**Which of the films that contain cobalt meets a net spin moment per atom target**

Of 9 films that contain cobalt, which reaches a net spin moment per atom of 1.301 μB (tolerance 0.050 μB)? Each candidate is calculated in turn with RPBE in VASP. All structures had been relaxed with PBEsol prior to the calculations.

Candidates and their density of states near the Fermi level from prior calculations:

```
candidate	crystal structure	film	DOS within 0.2 eV of the Fermi level (states/eV per atom)
MnFe2Co(110)	P4mm	7.9 Å	1.16
CoNiPd2(110)	Pmm2	8.5 Å	1.18
FeCo2Ni2(100)	C2/m	14.2 Å	1.12
CoCu2(110)	I4/mmm	8.7 Å	0.80
InFeCo2(110)	Heusler	8.3 Å	0.85
CoPd(111)	–	8 Å, Pd at the surface	0.85
Co2Cu2Ag(001)	C2/m	4.3 Å	0.85
FeCo(111)	–	8 Å, Fe at the surface	1.24
CoCu(11-20)	WC type	7.4 Å	1.01
```

Earlier results for films that contain cobalt show that a higher density of states near the Fermi level mostly goes with a larger net spin moment per atom. This guides the choice of the next candidate. For MnFe2Co(110), calculated first, the result is 2.103 μB. The result is too high. The next candidate is InFeCo2(110), with a lower density of states near the Fermi level of 0.85 states/eV per atom. It gives 1.307 μB. This crystal is the one sought. Search complete.